Finding the right thickness of a film with (010) faces for a target ionisation energy in AlInP2 (Cm)

My question here is simple: what thickness of a film with (010) faces brings the ionisation energy of AlInP2 (Cm) to 5.639 eV, give or take 0.020 eV? To find out, I ran PBEsol calculations in VASP. Only the following settings could be computed: 4, 6, 8 and 10 Å.

At 4 Å, the result is 5.809 eV. At the edge of the available range, the first setting gives a value above the target. The search is thus restricted to one side. Setting 8 Å is tried next and yields 5.560 eV. Since 4 Å and 8 Å bracket the target, the next run is at 6 Å, in between. It gives 5.629 eV. This is within the tolerance, so the search is over.